### Searching films that contain zirconium for a chosen density of states near the Fermi level

To find a density of states near the Fermi level of 0.597 states/eV per atom, within 0.020 states/eV per atom, among 11 films that contain zirconium, we evaluate the candidates one at a time with PBEsol in GPAW 26.7.0. Earlier calculations give the mean nearest-neighbour distance of each candidate, as the table below lists.

```
candidate         crystal structure                     film  mean nearest-neighbour distance (Å)
Zr9Al2Cd(111)                     –   8 Å, Al at the surface                               3.0272
ZrB12(001)                    Fm-3m                    7.4 Å                               1.7408
Zr3Ru2MoSi3(010)               Amm2                   11.8 Å                               2.5493
ZrTiSi2(100)                      –   7 Å, Ti at the surface                               2.4906
ZrGa3(100)                        –  10 Å, Ga at the surface                               2.7293
ZrCo2Si2(100)                I4/mmm                    3.7 Å                               2.3094
ZrRu(110)                 CsCl type                    9.1 Å                               2.7222
ZrCuSiP(100)                 P4/nmm                    7.1 Å                               2.4179
ZrTi2Si6(100)                     –   7 Å, Zr at the surface                               2.4928
Zr2Fe3Rh5(110)                    –  10 Å, Zr at the surface                               2.5694
ZrN(001)                  rock salt                    9.1 Å                               2.1972
```

Earlier results for films that contain zirconium show that those with a larger mean nearest-neighbour distance mostly have a higher density of states near the Fermi level, and this guides the choice of the next candidate.

First in line is ZrTi2Si6(100), with a calculated density of states near the Fermi level of 0.651 states/eV per atom. The value lies above the target, and ZrCuSiP(100), with a smaller mean nearest-neighbour distance of 2.4179 Å, comes next. The calculation yields 0.494 states/eV per atom. That is too low, so the next candidate has a larger mean nearest-neighbour distance: ZrTiSi2(100), at 2.4906 Å. It gives 0.609 states/eV per atom. This crystal fits the target of 0.597 states/eV per atom, and the search concludes after three runs in total.